# Tuning the strain normal to the plane of Fe3RhN (Pm-3m) by biaxial strain in the (001) plane

This brief looks for the biaxial strain in the (001) plane at which Fe3RhN (Pm-3m) has a strain normal to the plane of 0.4 %, to within 0.1 %. The calculations use PBE and are run with Quantum ESPRESSO. For reference, the available settings are -1, -0.5, +0.5 and +1 %, and no others.

The first run, at +0.5 %, gives -0.4 %. So far the result is too low, and a crystal that is stretched in a plane usually gets thinner across it. The search therefore continues with -1 %, and the value becomes 0.8 %. A linear estimate from the last two runs puts the target near -0.50 %. The closest setting that can be used is -0.5 %, and it gives 0.4 %. The value is now close enough to 0.4 %, and the search ends after three runs.